### Screening crystals of space group P2_12_12_1 for a given band gap on the k-point mesh

I went looking among 10 crystals of space group P2_12_12_1 for one with a band gap on the k-point mesh of 1.64 eV (tolerance 0.10 eV), running VASP 6.6.1 with PBE+U on one candidate after another. A gap below 0.1 eV counts as zero. Earlier calculations give the formation energy for each candidate, as follows:

| candidate | formation energy (eV/atom) |
|---|---|
| RbSrVO4 | -2.77 |
| NaNiSiO4 | -2.13 |
| CaInNiO4 | -1.84 |
| KFeBO3 | -2.25 |
| Cs2RbMnO3 | -1.61 |
| Mn2GeO4 | -2.11 |
| Na2MnFeO3 | -1.66 |
| RbFeBO3 | -2.24 |
| CsFeBO3 | -2.23 |
| BaInCoO4 | -2.00 |

Earlier results for crystals of space group P2_12_12_1 show that those with a higher formation energy mostly have a smaller band gap on the k-point mesh, so I used that to guide my choice.

I began with NaNiSiO4 and found a band gap on the k-point mesh of 1.76 eV. The result exceeded the target, and a candidate with a higher formation energy was chosen, Mn2GeO4 at -2.11 eV/atom. This gave 1.64 eV. That makes this the crystal I was after, matching 1.64 eV closely enough.